Goal: a volume per atom of 11.2 Å³ for NbMoO4 (C2/m), within 0.1 Å³, by adjusting the biaxial strain in the (010) plane. All runs use r2SCAN in VASP. The workflow only runs at a fixed set of settings, so I can choose among -2.4, -1.2, 0, +1.2 and +2.4 % and no other values.

I start at 0 %, which gives 11.4 Å³. The value so far is too high. Since stretching a crystal usually gives it more volume, I moved to −2.4 %, which gave 10.9 Å³. Drawing a straight line through the last two points, I expect the target at about −1.0 %. The run at −1.2 %, the nearest setting, gives 11.2 Å³. The value is within the tolerance, which completes the search in three runs.